The aim was to find which of 9 crystals of space group R-3m has a minimum direct gap of 1.30 eV to within 0.07 eV. Candidates were calculated one after another with CP2K at the rev-vdW-DF2 level. The atomic positions and cell parameters had been optimized with PBE before these calculations were performed. The following table gives the known mean atomic mass for each candidate.

```
candidate   mean atomic mass (u)
Cs4ZrSnI12                 125.8
Si5GeN8                     23.2
Sc3Al4InN8                  29.4
SiC                         20.0
Zr3PtS8                     60.4
YSc3Al4N8                   27.7
Sc3Al4GaN8                  26.5
ScAl2InN4                   33.7
YAl4N5                      26.7
```

The choice of the next candidate was based on earlier results for crystals of space group R-3m, according to which a higher mean atomic mass is mostly accompanied by a smaller minimum direct gap.

The search was started with Si5GeN8, giving 2.38 eV.

This result is too high, so a crystal with a higher mean atomic mass was chosen next: Zr3PtS8, whose mean atomic mass is 60.4 u. It gave 0.66 eV.

The value being below the target, the next candidate was YSc3Al4N8, which has a lower mean atomic mass (27.7 u). It gave 0.71 eV.

Since the value fell short of the target, Sc3Al4GaN8, with a lower mean atomic mass of 26.5 u, was calculated next, yielding 1.32 eV.

With this value, the crystal sought was found, and no further candidates were examined.